Calculations with SCAN in VASP, done for one candidate at a time, are used to find which of 15 crystals that contain manganese has a net spin moment per atom of 0.59 μB, within 0.05 μB. All calculations use structures relaxed beforehand with PBEsol.

Known values of density of states near the Fermi level, from earlier calculations, are collected in the table below for all candidates.

| candidate | DOS within 0.2 eV of the Fermi level (states/eV per atom) |
|---|---|
| BaMn2Sb2 (I4/mmm) | 0.7 |
| MnFeCo3Ni3 (P4mm) | 0.6 |
| MnAlGe (P4/nmm) | 0.3 |
| K2MnAgF6 (Fm-3m) | 0.2 |
| MnCoSi (P6_3/mmc) | 0.6 |
| HfMnSi2Pb2 (C2/m) | 0.5 |
| SrMnPb2 (P4/nmm) | 0.7 |
| Mn2NCl (P-4m2) | 0.7 |
| MnCu2SnS4 (I-42m) | 0.0 |
| MnCoAgGe (F-43m) | 0.4 |
| Mn3Co3Sn2 (P4mm) | 0.8 |
| Mn4Sn2CN (P-3m1) | 0.6 |
| Mn2ReSnC (P4/mmm) | 0.6 |
| La2MnSiO6 (P4/mmm) | 0.3 |
| BaMn2As2 (I4/mmm) | 0.5 |

In earlier results for crystals that contain manganese, those with a higher density of states near the Fermi level were mostly the ones with a larger net spin moment per atom. This is used to pick the next candidate.

1. Starting with MnCoSi, the calculation gives 1.12 μB.
2. Since the result is too high, the next candidate has a lower density of states near the Fermi level. MnCoAgGe, with 0.4 states/eV per atom, gives 1.46 μB.
3. Contrary to the rule of thumb, the result for MnCoAgGe is further from the target. The density of states near the Fermi level alone does not settle the matter, and the search proceeds. For MnCu2SnS4, chosen for its lower density of states near the Fermi level of 0.0 states/eV per atom after a result that was too high, the calculation gives 0.62 μB.

Since the result falls within the tolerance of the target, this crystal is the answer and the search ends.